The biaxial strain in the (001) plane at which the mean nearest-neighbour distance of W4Se7S (Pm) reaches 2.491 Å, within 0.001 Å, was sought by calculations at the GFN1-xTB level with tblite. Only the settings -1, -0.5, 0, +0.5 and +1 % can be used for the runs.

The starting point was 0 %, for which 2.494 Å was found. A value that is too high has been obtained up to this point. Since stretching a crystal usually moves its atoms apart, the setting -0.5 % is selected next, and the result is 2.491 Å. This lies within the tolerance, and the search is ended.